Goal: find a crystal among 8 crystals that contain gallium with a band gap of 0.359 eV ± 0.060 eV. Each candidate gets its own BEEF-vdW run in VASP 6.6.1.

From earlier calculations, the mean nearest-neighbour distance of each candidate is already known:

```
candidate         structure  mean nearest-neighbour distance (Å)
Y3GaO                 Pm-3m                               2.5532
LuGaO3     cubic perovskite                               2.0750
ZnGaN2                P-4m2                               1.9776
AlGaIn2S4             I-42m                               2.4933
GaO                  I4/mmm                               2.0444
GaN             zinc blende                               1.9762
GaCuS2                I-42d                               2.3294
Ga4NiIr3              Im-3m                               2.6358
```

Among crystals that contain gallium, a larger mean nearest-neighbour distance has mostly gone with a smaller band gap in earlier results, so the search uses that as a guide. I started with LuGaO3, which gives a band gap of 3.154 eV. The result is above the target, so the next candidate should have a larger mean nearest-neighbour distance. Y3GaO has 2.5532 Å and comes out at 0.000 eV. A linear estimate from the two most recent results suggests a mean nearest-neighbour distance of approximately 2.4988 Å. The nearest remaining candidate is AlGaIn2S4, with 2.4933 Å, which yields 0.329 eV. This result fits, so this crystal is the answer and the search ends.